### Picking one of the crystals of space group Cm that contain phosphorus by its formation energy

This search covers 9 crystals of space group Cm that contain phosphorus. The target is a formation energy of −0.37 eV/atom, within 0.03 eV/atom. We run r2SCAN in VASP for one candidate at a time. Earlier calculations provide one more number per candidate, the volume per atom. See the table.

| candidate | volume per atom (Å³) |
|---|---|
| Al2In4As3P3 | 25.1 |
| Al4In2SbAs3P2 | 24.8 |
| Al4PN3 | 12.6 |
| Ga3InAs2P2 | 22.8 |
| Zr2Hf4P5C | 17.1 |
| Al8In2Sb5P5 | 25.6 |
| AlGa4As3P2 | 21.7 |
| Au4As5P | 22.1 |
| Ga4InP5 | 21.2 |

Which candidate comes next? For crystals of space group Cm that contain phosphorus, earlier results help. A larger volume per atom there mostly means a higher formation energy.

First we calculate Al4In2SbAs3P2. Its formation energy is −0.49 eV/atom. The result is too low, so we go to a larger volume per atom. The next candidate is Al8In2Sb5P5 (volume per atom 25.6 Å³). We get −0.39 eV/atom. This matches the target of −0.37 eV/atom. The search ends here.